## Finding a target band gap within crystals that contain oxygen

The task is to find, among 11 crystals that contain oxygen, a crystal whose band gap is 3.75 eV, within 0.20 eV. Each candidate is calculated in turn with G0W0@PBE as implemented in VASP 6.6.1. Relaxation of the crystal structures had been carried out earlier, with PBE.

The mean atomic mass of each candidate is already known and is listed below.

| candidate | mean atomic mass (u) |
|---|---|
| ScTaPb2O6 (Pmm2) | 73.63 |
| SrHfO3 (P4mm) | 62.82 |
| MgZn3O4 (I-42m) | 35.56 |
| YScO3 (R32) | 36.37 |
| PbZrO3 (R3m) | 69.28 |
| SiO2 (I4_1/amd) | 20.03 |
| KCaCO3F (P-6m2) | 22.60 |
| SiO2 (P4_2/mnm) | 20.03 |
| AlPO4 (I-4) | 20.33 |
| NaLiV2O4 (P-3m1) | 24.48 |
| GeCO4 (F-43m) | 24.77 |

The choice of the next candidate follows a tendency seen in earlier results for crystals that contain oxygen, where a higher mean atomic mass mostly goes with a smaller band gap.

1. The first candidate is NaLiV2O4, with a band gap of 1.37 eV.
2. With the result below the target, we continue with SiO2 (P4_2/mnm), whose mean atomic mass is lower at 20.03 u. It gives 7.82 eV.
3. A straight line through the last two results puts the target at a mean atomic mass of about 22.84 u. Of the crystals left, KCaCO3F comes nearest, with 22.60 u, and gives 6.88 eV.

The search ends here without a match for the target of 3.75 eV. The results obtained so far, read alongside the guiding rule, indicate that the wanted crystal should have a mean atomic mass between 22.60 u and 24.48 u. No candidate that remains untried has a mean atomic mass in this interval. Of the crystals computed, NaLiV2O4 came closest, with a value of 1.37 eV.